The aim is to find the biaxial strain in the (010) plane at which TiGaSb (Fdd2) has a density of 7.069 g/cm³, to within 0.010 g/cm³. Each run uses MACE-MPA-0 in MACE. The accessible settings are limited to 0, +0.8, +1.6 and +2.4 %.

At +0.8 %, the starting point, the result is 7.249 g/cm³. The value so far is too high. Since stretching a crystal usually lowers its density, the next setting is +1.6 %. It gives 7.159 g/cm³. A linear estimate from the last two results puts the target near +2.40 %. The closest setting available, +2.4 %, gives 7.069 g/cm³. With the target at 7.069 g/cm³, the result falls within the tolerance. The search therefore stops.